## Matching a wanted band gap within crystals with the spinel structure

Among 11 crystals with the spinel structure, the workflow searches for one with a band gap of 2.455 eV within 0.100 eV. The band gap is obtained from r2SCAN calculations in GPAW, one candidate at a time. The crystal structures used here were relaxed beforehand with PBE. The mean atomic mass of each candidate is already known and is listed below.

```
candidate	mean atomic mass (u)
MgRh2O4	42.02
Mg2PbO4	45.69
ZnAl2Se4	62.18
In2CdO4	58.01
ZnFe2Se4	70.42
Na2WO4	41.97
In2CdS4	67.18
Mn2ZnSe4	70.16
Mg2SnO4	33.05
CaRh2O4	44.27
MgIn2O4	45.42
```

Previous results for crystals with the spinel structure point to a common trend, in which candidates with a higher mean atomic mass mostly have a smaller band gap. This trend is used to pick the next candidate.

The first crystal to be calculated is CaRh2O4, and the result is 1.536 eV.

To bring the value up, the next candidate should have a lower mean atomic mass. The choice is Mg2SnO4, at 33.05 u, which gives 2.537 eV.

That meets the target of 2.455 eV within the tolerance, and the search stops after two runs.